At what share of I replaced by Br does the mean nearest-neighbour distance of YCI (single layer) reach 2.218 Å, within 0.004 Å? We answer this with PBEsol calculations in GPAW 26.7.0. Only a fixed set of settings can be run: 0, 25, 50, 75 and 100 %.

The first try is at 75 %, and it gives 2.183 Å. Too low. We do not yet know which way the setting should move. A second run at 50 % gives 2.201 Å.

Draw a straight line through the last two results. It hits the target near 26 %. We run at 25 %, the closest setting we have, and get 2.220 Å. That is within the tolerance, so the search stops here.

All the runs above are gathered in the next table. The order is the order in which they were run.

| share replaced (%) | mean nearest-neighbour distance (Å) |
|---|---|
| 75 | 2.183 |
| 50 | 2.201 |
| 25 | 2.220 |